Among 10 crystals that contain tin, one with a minimum direct gap of 1.247 eV, within 0.100 eV, is sought. Calculations with HSE06@PBE in GPAW 26.7.0 are run one candidate at a time. The structures used here were relaxed with r2SCAN before these calculations were made.

The candidates and their known mean atomic masses are listed below.

| candidate | mean atomic mass (u) |
|---|---|
| Cs2SnF6 (Fm-3m) | 55.4 |
| NaLiSn4Cl10 (I422) | 53.7 |
| ZrSnPb2O6 (Cm) | 72.0 |
| Ge4Sn4Te7Se (Cm) | 108.6 |
| GeSnO4 (P321) | 42.6 |
| HfSi2Ge4SnO16 (Cm) | 37.5 |
| SnS2 (I-42d) | 60.9 |
| Sr3ZrSn2O9 (Cmmm) | 49.0 |
| SiGeSnSe6 (Cc) | 77.0 |
| Si3Sn3N8 (R3) | 39.5 |

For crystals that contain tin, earlier results link the mean atomic mass and the minimum direct gap. A higher mean atomic mass mostly means a smaller minimum direct gap. The choice of candidates follows this rule.

For Sr3ZrSn2O9, the first candidate, the calculated minimum direct gap is 4.711 eV. Too high. A crystal with a higher mean atomic mass is next. SiGeSnSe6 has 77.0 u and gives 2.095 eV. The value exceeds the target. Ge4Sn4Te7Se, whose mean atomic mass is higher at 108.6 u, is calculated next. It gives 0.614 eV. The search ends without a match. From the results so far and the search rule, the wanted crystal should have a mean atomic mass between 77.0 u and 108.6 u. No untried candidate lies in that range. The closest result was that of Ge4Sn4Te7Se, at 0.614 eV.